Target ionisation energy search in films that contain barium

Goal: among 14 films that contain barium, find one with an ionisation energy of 2.413 eV within 0.100 eV. Each candidate is calculated in turn with r2SCAN using VASP. All crystal structures had been relaxed with PBEsol before these calculations. The band gap of each candidate is known from earlier calculations, as listed below.

| candidate | crystal structure | film | band gap (eV) |
|---|---|---|---|
| BaCl2(001) | Pnma | 14.0 Å | 5.780 |
| Ba2CuP2S2O6(001) | – | 13 Å, S at the surface | 0.257 |
| BaH2(001) | Pnma | 3.9 Å | 2.921 |
| BaHCl(100) | – | 9 Å, Ba at the surface | 4.086 |
| Ba2PtH6(110) | Cmce | 10.9 Å | 2.349 |
| Ba2Ca3Cl10(001) | – | 10 Å, Ba at the surface | 4.920 |
| Ba9GaIn2N9(0001) | – | 8 Å, In at the surface | 0.907 |
| BaLiBi(11-20) | P-6m2 | 12.1 Å | 0.323 |
| BaSnS2(010) | P2_1/c | 18.0 Å | 2.040 |
| BaCdAsF(100) | P4/nmm | 13.1 Å | 1.286 |
| BaSrO2(110) | P4/mmm | 10.7 Å | 2.353 |
| Ba9Sc2GaN9(0001) | – | 8 Å, Sc at the surface | 0.601 |
| BaIF(100) | P4/nmm | 9.2 Å | 4.456 |
| Ba2YNbO6(110) | – | 9 Å, O at the surface | 2.755 |

The choice is guided by earlier results for films that contain barium: where the band gap is larger, the ionisation energy is mostly higher too.

1. With BaHCl(100) as the starting point, the result is 5.016 eV.
2. That is too high, so a crystal with a smaller band gap is next: Ba9Sc2GaN9(0001), whose band gap is 0.601 eV. It gives 2.406 eV.

This is the crystal that was looked for. It meets 2.413 eV, and the search needed two runs.